This search looked for the biaxial strain in the (0001) plane that brought the minimum optical phonon frequency of HfSe2 (CdI2 type) to 105.7 cm⁻¹, with a tolerance of 0.5 cm⁻¹, using SevenNet-0+D3(BJ) in SevenNet. Only the settings -1.5, -0.75, 0, +0.75 and +1.5 % were available for the runs.

At 0 %, the first run gave 101.6 cm⁻¹.
As the value fell short of the target and one run could not show the direction, a second run was made at -0.75 %. It returned 103.8 cm⁻¹.
The last two runs, joined by a straight line, pointed to about -1.40 %. At -1.5 %, the closest available setting, the result was 105.8 cm⁻¹.
This was within the tolerance of the target, and the search ended after three runs.